We search 10 films that contain tantalum for a density of states near the Fermi level of 1.5 states/eV per atom. The tolerance is 0.1 states/eV per atom. Candidates are calculated one after the other with PBE in VASP. Known values of mean nearest-neighbour distance from earlier calculations:

| candidate | crystal structure | film | mean nearest-neighbour distance (Å) |
|---|---|---|---|
| TaW2CN2(010) | Amm2 | 4.4 Å | 2.094 |
| Ta2Co(101) | I4/mcm | 7.7 Å | 2.490 |
| TaRuN(100) | P4/nmm | 7.6 Å | 2.126 |
| Ta3Co2Mo(110) | Fmm2 | 6.4 Å | 2.504 |
| Ta2WMo2(010) | Cm | 6.8 Å | 2.705 |
| TaAg3(111) | Cu3Au type | 9.6 Å | 2.767 |
| TaNb2C3(001) | I4/mmm | 6.7 Å | 2.169 |
| TaNbP2(100) | Imm2 | 6.6 Å | 2.482 |
| Cs2TaCl6(111) | Fm-3m | 18.4 Å | 2.711 |
| TiTaNbC3(010) | Imm2 | 8.9 Å | 2.131 |

This trend holds for films that contain tantalum in earlier results: a larger mean nearest-neighbour distance mostly means a higher density of states near the Fermi level. It guides the next choice.

1. A first calculation, for Ta2Co(101), gives 1.1 states/eV per atom.
2. Below the target, the search moves to a larger mean nearest-neighbour distance and takes TaAg3(111) (2.767 Å). This gives 1.6 states/eV per atom.

This crystal is the one sought, and the search stops.